Among 14 crystals with the wurtzite structure, one with a maximum zone-centre phonon frequency without LO shift of 325 cm⁻¹, within 20 cm⁻¹, is sought. Candidates are calculated one at a time with PBE in Quantum ESPRESSO 7.5. The table lists the bulk modulus of each candidate from earlier calculations.

```json
[
  {"candidate": "LiI", "bulk modulus (GPa)": 14.6},
  {"candidate": "BN", "bulk modulus (GPa)": 372.2},
  {"candidate": "ZnSe", "bulk modulus (GPa)": 56.6},
  {"candidate": "LiBr", "bulk modulus (GPa)": 19.4},
  {"candidate": "BeSe", "bulk modulus (GPa)": 75.4},
  {"candidate": "SiSn", "bulk modulus (GPa)": 55.6},
  {"candidate": "AlAs", "bulk modulus (GPa)": 67.2},
  {"candidate": "InAs", "bulk modulus (GPa)": 48.6},
  {"candidate": "MgTe", "bulk modulus (GPa)": 34.0},
  {"candidate": "BeTe", "bulk modulus (GPa)": 57.1},
  {"candidate": "CdS", "bulk modulus (GPa)": 53.1},
  {"candidate": "GaN", "bulk modulus (GPa)": 174.4},
  {"candidate": "AlN", "bulk modulus (GPa)": 193.3},
  {"candidate": "LiF", "bulk modulus (GPa)": 52.3}
]
```

Among crystals with the wurtzite structure, a higher bulk modulus mostly goes with a higher maximum zone-centre phonon frequency without LO shift, according to earlier results. The search uses this.

The search starts with LiF: 523 cm⁻¹. The value is too high, so LiBr is tried next for its lower bulk modulus of 19.4 GPa. It gives 324 cm⁻¹. This is the crystal that was looked for, and the search ends.